The mean nearest-neighbour distance of Mg2C (antifluorite) as a function of thickness of a film with (110) faces

The question for Mg2C (antifluorite) is at which thickness of a film with (110) faces its mean nearest-neighbour distance reaches 2.21 Å, within 0.01 Å. We answer it with r2SCAN calculations in VASP. We cannot choose the setting freely, because runs are possible only at 3.8, 7.7, 11.5 and 15.3 Å.

The search begins at 15.3 Å, where the value is 2.30 Å. Since the first run, made at the end of the range, gave a value that was too high, every setting that could lower it lies on the same side. We take 11.5 Å next and find 2.29 Å. The direction is right, but the target has not been reached. The next run, at 7.7 Å, yields 2.27 Å. The last step went the right way but not far enough, so the next run is at 3.8 Å, further on. It gives 2.21 Å. Since this lies within the tolerance, no further runs are needed. In total the search took four runs.